At which biaxial strain in the (0001) plane does the density of ScAlN2 (P-3m1) reach 4.17 g/cm³, within 0.01 g/cm³? Calculations with PBEsol in CP2K answer this. The available runs use -0.75, 0, +0.75 and +1.5 %, and nothing lies in between.

The search begins at +1.5 %, which gives 4.12 g/cm³.

The current result is too low. Since stretching a crystal usually lowers its density, the next run moves to +0.75 %, which gives 4.17 g/cm³. The search ends here, since the result matches 4.17 g/cm³ within the tolerance.